At which biaxial strain in the (001) plane does the minimum direct gap of InS (C2/m) reach 1.49 eV, within 0.01 eV? We answer this with calculations using rev-vdW-DF2 in VASP. The structures used here come from an earlier relaxation with PBE+D3(BJ). Settings in between cannot be run. The allowed settings are -1, -0.5, 0, +0.5 and +1 %.

A first run at 0 % gives 1.35 eV. The result is below the target. We do not yet know the direction. A second run at -0.5 % gives 1.41 eV. The last two runs give a linear estimate of about -1.17 %. The nearest available setting is -1 %. There we get 1.49 eV. The tolerance is met. The search took three runs in total.